At what share of In replaced by Al does the lattice parameter c of In4SbAs2P (Cmmm) reach 3.9012 Å, within 0.0090 Å? We answer this with calculations using PBEsol in the unnamed plane-wave code. Only the following settings are available for runs: 0, 25, 50, 75 and 100 %.

The run at 0 % comes first and gives 3.9687 Å. The result at the extreme setting exceeds the target, which leaves settings on a single side. Of these, 50 % is the next to run, and it returns 3.8736 Å. Drawing a straight line through the last two results, we expect the target near 35 %. We run at 25 %, the closest setting available, and obtain 3.8965 Å. With 3.8965 Å at 25 %, the target is met. In total we needed three runs.

The runs discussed so far are summarised below, in the sequence in which they were performed.

| share replaced (%) | c (Å) |
|---|---|
| 0 | 3.9687 |
| 50 | 3.8736 |
| 25 | 3.8965 |